Among 14 crystals of the CsCl type, we look for one with a density of 7.618 g/cm³, to within 0.400 g/cm³. Candidates are calculated one after another with PBE in VASP 6.6.1.

The mean atomic mass of each candidate is already known and is listed below.

```
candidate  mean atomic mass (u)
TaN                       97.48
InPd                     110.62
LaB                       74.86
YRh                       95.91
NdHf                     161.37
BaSc                      91.14
BaS                       84.70
ScAg                      76.41
BN                        12.41
BeBr                      44.46
NaZr                      57.11
OsBr                     135.07
ScBi                     126.97
SbP                       76.37
```

Earlier results hold a useful trend for crystals of the CsCl type. Their densities mostly rise with their mean atomic masses, so a higher mean atomic mass points to a higher density, and this guides the choice. Starting with NaZr, the density comes out as 3.888 g/cm³. This is too low, so the next candidate has a higher mean atomic mass: YRh, at 95.91 u. It gives 7.876 g/cm³. That meets the tolerance. The search ends here after two runs.